The aim was a density of 3.694 g/cm³ for MnPO4 (Cmcm), within 0.008 g/cm³, by adjusting the biaxial strain in the (001) plane. All runs were SevenNet-0 calculations in SevenNet 0.13.0. I should mention that I'm limited to -2, -1, 0, +1 and +2 %, and runs at any other setting aren't possible.

Starting at 0 %, I obtained 3.658 g/cm³. So far the value had come out too low. As stretching a crystal usually lowers its density, the sensible next step was -1 %, and that run gave 3.697 g/cm³. That falls within the tolerance, so no further runs were needed.